## Finding a set band gap among crystals that contain sodium

Among 11 crystals that contain sodium, which one has a band gap of 5.09 eV, within 0.20 eV? r2SCAN calculations in VASP 6.6.1 are run for one candidate at a time. Geometries were not relaxed here. They were taken from a relaxation with PBE. For every candidate, the mean atomic mass is already known. It is listed below.

```
candidate	structure	mean atomic mass (u)
BaNaGaIn2P4	P-42m	64.84
NaInSO	Pmm2	46.47
Na3PH6O7	R3	12.82
NaLaZr2O6	Pmm2	44.03
NaLaHf2S6	Amm2	71.12
Na6CdCl8	Fm-3m	35.60
NaPb2Se6I	Fm-3m	103.81
NaLiCuW2O8	P1	45.32
K3NaCr2O8	P-3m1	26.59
NaSb3O9	P6/mmm	40.94
Na2NbSbO6	R3	35.66
```

For crystals that contain sodium, earlier results indicate that the band gap is mostly smaller where the mean atomic mass is higher. The search uses this to decide which candidate to try. Na2NbSbO6 is calculated first. It gives 3.16 eV. This is too low. The next candidate is Na3PH6O7, whose mean atomic mass is lower, at 12.82 u. It gives 5.21 eV. That matches 5.09 eV. Search done after two runs.